The search is among 10 crystals that contain magnesium. The target is a maximum zone-centre phonon frequency without LO shift of 559 cm⁻¹, within 10 cm⁻¹. Calculations are made singly, with MACE-MPA-0 in MACE 0.3.16. Values of volume per atom from earlier calculations are available for all candidates. They are shown here.

| candidate | volume per atom (Å³) |
|---|---|
| MgMoPb2O6 (C2/m) | 13.10 |
| Y3MgO (Pm-3m) | 22.75 |
| MgSnN2 (R3m) | 14.62 |
| Mg4SnO5 (R-3m) | 10.91 |
| MgCd2PbO4 (Amm2) | 17.66 |
| Mg2Cd6Se5S3 (Cm) | 27.99 |
| MgMnCdO3 (P3m1) | 14.46 |
| CaMgTi2P4 (P4/mmm) | 18.02 |
| Mg2HgSe2S (Imm2) | 27.15 |
| MgZnHg2O4 (Pmmm) | 13.05 |

Earlier results are available for crystals that contain magnesium. They show that those with a larger volume per atom mostly have a lower maximum zone-centre phonon frequency without LO shift, and the candidates are chosen accordingly.

First, MgSnN2 is calculated. The result is 633 cm⁻¹. The value is too high. The next candidate, CaMgTi2P4, has a larger volume per atom (18.02 Å³). For it, 422 cm⁻¹ is obtained. This is too low. So a crystal with a smaller volume per atom is taken next: MgCd2PbO4, with 17.66 Å³. It gives 471 cm⁻¹. Among the untried candidates, none has a volume per atom between 14.62 Å³ and 17.66 Å³. This interval is where the wanted crystal is expected, given the results so far and the search rule. The search is therefore ended without a hit. The closest value was 633 cm⁻¹, for MgSnN2.